**Finding the pressure that gives K2TaNbO6 (P4/mmm) a chosen mean nearest-neighbour distance**

At which pressure does the mean nearest-neighbour distance of K2TaNbO6 (P4/mmm) come to 2.127 Å, within 0.001 Å? Calculations with PET-MAD-S 1.6+D3(BJ) in UPET 0.3.1 give the answer. Keep in mind that runs exist for 0, 2, 4 and 8 GPa only.

The first run, at 0 GPa, gives 2.156 Å. We know that pressure usually brings the atoms closer together. With the value too high, the next run uses 2 GPa and gives 2.148 Å. The last two runs, joined by a straight line, point to about 7.3 GPa. The nearest available setting is 8 GPa. It gives 2.127 Å. The result lies within the tolerance, and no further runs are needed.